**Searching sheets that contain niobium for a target work function**

Here the question is which of 12 sheets that contain niobium gives a work function of 4.7 eV. A deviation of 0.1 eV is allowed. The work function is calculated candidate by candidate, using PBEsol in GPAW.

The mean nearest-neighbour distance of every candidate is known from earlier calculations. Here they are.

```
candidate  mean nearest-neighbour distance (Å)
HfNbSe4                                   2.61
Nb3WSe4S4                                 2.47
NbMoO4                                    2.03
Nb2WMoSe8                                 2.54
Hf3NbSe8                                  2.62
Nb2SnSe6                                  2.62
Nb2SnTe6                                  2.82
NbMo3O8                                   2.02
NbCrS4                                    2.36
NbW3Se8                                   2.53
NbMoSe4                                   2.54
NbMoS4                                    2.41
```

The choice is guided by earlier results. In sheets that contain niobium, the mean nearest-neighbour distance and the work function mostly move in opposite directions. A larger mean nearest-neighbour distance points to a smaller work function.

The first calculation is for HfNbSe4. It gives a work function of 5.0 eV. Too high. The next candidate needs a larger mean nearest-neighbour distance. That is Hf3NbSe8, at 2.62 Å. Its result is 5.1 eV. Against the rule of thumb, Hf3NbSe8 moved the result away from the target. The mean nearest-neighbour distance is not the only factor. The search continues. With the result too high, I turned to Nb2SnTe6, which has a larger mean nearest-neighbour distance (2.82 Å), and obtained 4.7 eV. This is the crystal we were looking for.